The task is to identify, from 12 crystals of space group P4/mbm, a crystal whose mean nearest-neighbour distance equals 2.6008 Å within 0.0200 Å. I proceed candidate by candidate, calculating the mean nearest-neighbour distance with PBE in VASP.

The candidates and their known mean atomic masses are as follows.

```
candidate  mean atomic mass (u)
PbTiO3                       61
SrZrO3                       45
Zr2InCo2                     83
Sr2ZrPbO6                    57
Ga2Ni2Sn                     75
Rb3TiF7                      40
Zn3Ge2                       68
SrHfO3                       63
Ge2Sn3                      100
SnPbO3                       75
SrTiO3                       37
Sc2Ni2Sn                     65
```

Among crystals of space group P4/mbm, a higher mean atomic mass has mostly gone together with a larger mean nearest-neighbour distance in earlier results, and I let this guide my choice.

The first candidate is Ge2Sn3, with a mean nearest-neighbour distance of 3.0402 Å.

This is too high, so I turned to a crystal with a lower mean atomic mass: Ga2Ni2Sn, whose mean atomic mass is 75 u. It gives 2.6143 Å.

I stop here, since this crystal meets the target of 2.6008 Å.